I looked for the pressure at which the density of Sr2TiSnO6 (P4/mmm) hits 5.929 g/cm³ (tolerance 0.010 g/cm³), using vdW-DF-C09 in SIESTA. Runs are only available at 0, 2, 4 and 8 GPa.

Starting at 0 GPa: 5.684 g/cm³. So far the result is too low. Because pressure raises the density, the setting moves to 2 GPa, which gives 5.752 g/cm³. A straight line through the last two runs reaches the target at about 7.2 GPa. The nearest available setting is 8 GPa, which gives 5.934 g/cm³. This is within the tolerance, and the search is done.